I looked for the share of Sn replaced by Ge at which the film height of Sn2BrN (single layer) reaches 8.51 Å, within 0.05 Å, by calculating it with PBE in Quantum ESPRESSO. Only 0, 25, 50, 75 and 100 % can be used as settings.

At 50 %, the first calculation yields 8.13 Å. The result falls short of the target, but from one run I cannot tell whether to increase or decrease the setting. A second run at 0 % gives 8.65 Å. A linear estimate from the last two points gives about 13 %, so I chose the nearest available setting, 25 %. This yields 8.39 Å. The search ends without a setting inside the tolerance. Settings 0 % and 25 % are neighbours and bracket the target of 8.51 Å, yet both miss it. I report 25 % as the closest, giving 8.39 Å, and a linear interpolation between 0 % and 25 % places the target at roughly 13 %.